## Search over thickness of a film with (001) faces for a prescribed surface energy of BeAu (P2_13)

The thickness of a film with (001) faces is varied until the surface energy of BeAu (P2_13) equals 1.32 J/m² to within 0.01 J/m². Each run is a calculation with PET-OMAD-S in UPET 0.3.1. Calculations are available only at the following settings: 4.7, 7, 9.3 and 11.6 Å.

An initial calculation at 9.3 Å yields 1.30 J/m². This is too low. Since a single run does not show in which direction to move, a second run is made at 7 Å, giving 1.28 J/m². The previous step increased the distance to the target, so the search continues on the other side at 11.6 Å, with the result 1.32 J/m². The result matches the target within the tolerance, and the workflow stops after three runs.

All runs discussed in this section are collected in the following table, ordered as they were made.

| thickness (Å) | surface energy (J/m²) |
|---|---|
| 9.3 | 1.30 |
| 7 | 1.28 |
| 11.6 | 1.32 |